Locating a wanted density of states near the Fermi level among crystals that contain niobium

The task is to find, among 9 crystals that contain niobium, the one with a density of states near the Fermi level of 0.868 states/eV per atom within 0.020 states/eV per atom. Calculations with PBEsol in VASP 6.6.1 treat the candidates one by one.

For each candidate, the volume per atom is already known from earlier calculations:

```
candidate,volume per atom (Å³)
Hf2NbN3 (Immm),11.062
Zr2NbN3 (Immm),11.349
Nb3Co (Pm-3n),15.747
TaNbSi (P3m1),17.193
Ti2Nb2CN3 (Pmmm),10.108
NbAl2Ru3 (P4/mmm),14.016
TaNb2 (I4/mmm),17.523
ZrTi2Nb2N5 (R3m),10.279
TaNb4N5 (C2/m),10.541
```

Among crystals that contain niobium, a larger volume per atom mostly goes with a higher density of states near the Fermi level, according to earlier results. The search uses this to choose candidates.

The first candidate is NbAl2Ru3. Its density of states near the Fermi level is 0.404 states/eV per atom.

That is too low, so the next candidate has a larger volume per atom: TaNb2, with a volume per atom of 17.523 Å³. It gives 1.346 states/eV per atom.

A linear estimate from the last two results places the target near a volume per atom of 15.743 Å³. The closest candidate left is Nb3Co, at 15.747 Å³, which yields 0.865 states/eV per atom.

The search ends here, after three runs, with this crystal as the answer.